**Matching a set mean nearest-neighbour distance within crystals of space group Pmm2**

The aim is to find, among 9 crystals of space group Pmm2, one with a mean nearest-neighbour distance of 2.88 Å, within 0.02 Å. Candidates are calculated one by one with PBEsol in Quantum ESPRESSO 7.5.

The following table gives the known mean atomic mass of every candidate.

```
candidate    mean atomic mass (u)
Ta2NbRuN4                   76.49
CuIrMo2                    111.92
Ag2AuSn                    132.85
GaInSbAs                    95.31
TaNb3CN3                    64.21
Al6Ni3PtRh2                 61.57
GaInSbN                     80.08
TiTaNbRu3                  104.16
GaInSbP                     84.32
```

The choice follows a trend seen in earlier results for crystals of space group Pmm2: where the mean atomic mass is higher, the mean nearest-neighbour distance is mostly larger. First calculated: GaInSbAs, at 2.58 Å. To bring the value up, Ag2AuSn is taken next, with a higher mean atomic mass of 132.85 u. It gives 2.87 Å. It matches the target of 2.88 Å. Search complete after two runs.